What pressure gives GaAs (zinc blende) a lattice parameter a of 5.632 Å, within 0.003 Å? PET-OMat-S+D3(BJ) calculations in UPET provide the answer. The choice is limited to 0, 0.5, 1, 1.5 and 2 GPa, since runs are possible only there.

Starting at 1 GPa, the value is 5.657 Å.

So far the result is too high, and pressure usually shortens the lattice parameters. The search therefore continues with 2 GPa, giving 5.631 Å.

This is within the tolerance, so the search ends after two runs.